## Films that contain oxygen: selection by net spin moment per atom

A search was made among 9 films that contain oxygen for a net spin moment per atom of 0.7 μB, within 0.1 μB, with each candidate calculated in turn using LDA in VASP. Values of the mean nearest-neighbour distance for each candidate were available from earlier calculations and are listed in the following table.

| candidate | crystal structure | film | mean nearest-neighbour distance (Å) |
|---|---|---|---|
| Li3CrAlCoO6(010) | – | 8 Å, Cr at the surface | 1.884 |
| NaFeO2(11-20) | R-3m | 8.6 Å | 1.954 |
| RbFeMo2O8(10-10) | P-3m1 | 9.7 Å | 1.805 |
| Cd3NiO4(110) | – | 14 Å, Ni at the surface | 2.036 |
| LaNdO3(11-20) | P3m1 | 3.8 Å | 2.184 |
| Li3AlFeCoO6(010) | – | 8 Å, Fe at the surface | 1.885 |
| Li3AlCoNiO6(010) | – | 8 Å, Ni at the surface | 1.884 |
| PrClO(100) | P4/nmm | 3.9 Å | 2.420 |
| Li2CuO2(010) | Immm | 3.6 Å | 1.843 |

Earlier work on films that contain oxygen had shown a general tendency for a larger mean nearest-neighbour distance to accompany a larger net spin moment per atom, and the search followed this tendency.

NaFeO2(11-20) was calculated first, and its net spin moment per atom was found to be 0.4 μB.

Being too low, the result led to the choice of LaNdO3(11-20), a crystal with a larger mean nearest-neighbour distance of 2.184 Å, which yielded 0.6 μB.

The value agreed with the target of 0.7 μB, so this crystal was taken as the one sought.